Suppose we want the band gap of Cd4Te3Se (Cm) to be 1.852 eV, give or take 0.040 eV. What thickness of a film with (010) faces is needed? Calculations with r2SCAN+D3(BJ), using GPAW 26.7.0, will tell us. Before these calculations, the crystal structures were relaxed with a different method, PBE. You cannot pick any setting you like, though. A run can be carried out at 4.6, 6.9, 9.2 and 11.5 Å only.

Our first calculation is at 6.9 Å. The result is 2.055 eV. We are above the target, and we cannot tell from one result which way to go. A run at 11.5 Å gives 1.696 eV. Since the target falls between the values at 6.9 Å and 11.5 Å, the next run is at 9.2 Å, in between. This gives 1.872 eV. That falls within the tolerance, and the search is complete.